**Selection of a crystal by density from crystals that contain fluorine**

Among 9 crystals that contain fluorine, the search looks for a density of 9.92 g/cm³, allowing 0.10 g/cm³. Each candidate is calculated separately with PBEsol in Quantum ESPRESSO 7.5. The following table gives the mean atomic mass of each candidate, known before the search.

```
candidate,structure,mean atomic mass (u)
ZrNF,half-Heusler,41
Sr4Cl7F,P-43m,51
Mg2NF,I4_1/amd,20
RhF3,R-3c,40
NbSe2F,Amm2,67
Tl4AsF,R-3m,152
YOF,P4/nmm,41
Ag5I4F,I4/mmm,107
NaGaF4,R-3m,28
```

The choice of the next candidate follows a trend from earlier results for crystals that contain fluorine: where the mean atomic mass is higher, the density is mostly higher as well.

The search starts with YOF, which gives 5.23 g/cm³. This is too low, so the next candidate has a higher mean atomic mass: Tl4AsF, with 152 u. It gives 9.88 g/cm³. With this result inside the tolerance, the crystal is identified and the search is complete after two runs.